Target longitudinal speed of sound for B2SbAs (R3m): search over the strain along [0001] under uniaxial stress

Calculations with PBEsol in Quantum ESPRESSO 7.5 are used to find at which strain along [0001] under uniaxial stress the longitudinal speed of sound of B2SbAs (R3m) comes to 6.49 km/s, within 0.01 km/s. Runs are possible only at -3, -1.5, 0, +1.5 and +3 %.

At +1.5 %, the first run gives 6.58 km/s.

The result exceeds the target. With one point the direction is unknown, so we try −1.5 %, which gives 6.71 km/s.

From a straight line through the last two points, the target lies at about +3.6 %. The run at +3 % gives 6.50 km/s.

This lies within the tolerance. The search stops here, after three runs.